Goal: among 11 crystals of space group P3m1, find one with an elastic constant C33 of 654.9 GPa, within 20.0 GPa. Elastic constant C33 is calculated one candidate at a time with MACE-MPA-0 in MACE. For each candidate, mean nearest-neighbour distance is already known from earlier calculations:

\begin{tabular}{lr}
\hline
candidate & mean nearest-neighbour distance (Å) \\
\hline
La2YSc3O9 & 2.2384 \\
AlB2Sb2P & 2.3032 \\
HfTaNbC3 & 2.2523 \\
Mn5HgTe6 & 2.7917 \\
Mg8TeSe3S4 & 2.5291 \\
Zn5Hg3S8 & 2.3953 \\
HfTiCrN3 & 2.1153 \\
NbMo3C2N2 & 2.1824 \\
LaNdO3 & 2.4152 \\
TaNb4CN4 & 2.2279 \\
Zn3HgO4 & 2.0291 \\
\hline
\end{tabular}

For crystals of space group P3m1, a larger mean nearest-neighbour distance has mostly gone with a lower elastic constant C33 in earlier results. That trend steers the selection.

1. Starting with HfTaNbC3, the elastic constant C33 comes out as 590.9 GPa.
2. Result too low. Next candidate NbMo3C2N2, mean nearest-neighbour distance 2.1824 Å, smaller than before. Result 695.2 GPa.
3. Linear estimate: mean nearest-neighbour distance near 2.2094 Å. TaNb4CN4, at 2.2279 Å, is nearest among those left and gives 661.0 GPa.

This crystal meets the target within tolerance. The search stops here.